For AlAs (zinc blende), the biaxial strain in the (111) plane is sought at which the minimum direct gap equals 1.4 eV within 0.1 eV. All runs use PBE in CP2K 2026.2. Calculations are available only at the following settings: -2, -1, 0, +1 and +2 %.

A first calculation at -2 % returns 2.0 eV. Too high a value at the very first setting, which lies at one end of the range, leaves settings on one side only. Of these, 0 % is tried next and gives 1.8 eV. A further step in the same direction, to +1 %, returns 1.6 eV. The last two runs, joined by a straight line, point to roughly +2.0 %. +2 % is the closest setting available and yields 1.4 eV. The search is complete after four runs, since the result lies within the tolerance.

All runs are collected in the following table, in the order carried out.

| strain (%) | minimum direct gap (eV) |
|---|---|
| -2 | 2.0 |
| 0 | 1.8 |
| 1 | 1.6 |
| 2 | 1.4 |